Calculations with PBEsol in VASP are used to determine the share of Hf replaced by Sc at which HfN (rock salt) has a lattice parameter b of 3.1696 Å, to within 0.0007 Å. No settings other than 0, 33.3, 66.7 and 100 % were considered in the runs.

A first calculation at 100 % gives a value of 3.1627 Å. With the extreme setting already giving too low a value, the search can only proceed in one direction. The next run therefore uses 33.3 %, and the value it gives is 3.1696 Å. This meets the target of 3.1696 Å within the tolerance, which concludes the search after two runs.